The lattice parameter c of TlS (I4/mcm) was to be brought to 6.76 Å, within 0.01 Å, by choice of the pressure. The runs used r2SCAN in VASP 6.6.1. No runs were possible between or beyond the listed settings, which were 0, 2, 4 and 8 GPa.

The run at 8 GPa came first and gave 6.66 Å. So far the value had been too low. It is known that pressure usually shortens the lattice parameters. On that basis 2 GPa was chosen next, and it gave 6.82 Å. A linear estimate from the last two runs put the target at about 4.3 GPa. The run was made at 4 GPa, the nearest available, and gave 6.76 Å. That met the target of 6.76 Å within the tolerance, so the search stopped.